This search concerns 11 crystals that contain calcium, of which one with a formation energy within 0.100 eV/atom of -0.886 eV/atom is to be found. Each candidate is evaluated separately in the unnamed code with r2SCAN.

Values of mean nearest-neighbour distance from earlier calculations are given for all candidates in the following table.

```
candidate,structure,mean nearest-neighbour distance (Å)
Ca2ZrHfO6,P4/mmm,2.21
Ca3GeAs,Pm-3m,2.96
SrCaO4,I422,1.84
CaF2,fluorite,2.36
CaMgGaAgSe4,I-4,2.53
Ca2Zn3Te3Se2,R3m,2.68
Ca3Zn2CdSe3S3,P31m,2.49
CaCuN,P6_3/mmc,2.29
CaInAsO,P6_3mc,2.29
SrCaZn4P4,C2/m,2.54
CaCuSe2,P4/mmm,2.59
```

In earlier results for crystals that contain calcium, the mean nearest-neighbour distance and the formation energy mostly rise together: a larger mean nearest-neighbour distance goes with a higher formation energy. This trend is used in selecting the next candidate.

1. The search begins with CaMgGaAgSe4, giving -1.123 eV/atom.
2. To bring the value up, the next pick had a larger mean nearest-neighbour distance. It was SrCaZn4P4, whose mean nearest-neighbour distance was 2.54 Å, and the result was -0.835 eV/atom.

The target is met by SrCaZn4P4, at -0.835 eV/atom. The search required two runs.